**Which share of Al replaced by Ga sets the onset of strong absorption of Al4C3 (R-3m) to a given value**

Question: at what share of Al replaced by Ga does the onset of strong absorption of Al4C3 (R-3m) reach 4.6 eV, within 0.1 eV? I answered this with r2SCAN (shifted to the r2SCAN0 gap) calculations in VASP. The setting can only take the values 0, 25, 62.5, 87.5 and 100 %.

At 25 % the result is 4.9 eV. Too high. With a single point the direction is unknown, so a second run at 87.5 %: 4.0 eV.

Fitting a line through the last two results puts the target near 46 %. I ran the nearest setting, 62.5 %: 4.4 eV. The target of 4.6 eV falls between the results for 25 % and 62.5 %, which are adjacent settings, and both miss it by more than the tolerance. Best available: 62.5 %, giving 4.4 eV. A straight line between the two reaches the target near 48 %.